### Finding the right strain along [110] under uniaxial stress for a chosen volume per atom in ZrSO (P4/nmm)

At which strain along [110] under uniaxial stress does the volume per atom of ZrSO (P4/nmm) reach 13.75 Å³, within 0.01 Å³? Calculations with PBE in the unnamed code can answer this. Runs were possible at a fixed set of settings only. These were -3, -2, -1 and 0 %.

A first calculation at 0 % gives 13.89 Å³. The search tries -1 % next and gets 13.82 Å³. The reason for this choice is simple. The value was too high, and stretching a crystal usually gives it more volume.

A straight line through the last two runs hits the target at about -2.0 %. The nearest available setting is -2 %. It gives 13.76 Å³. The target is reached, and the search ends after three runs.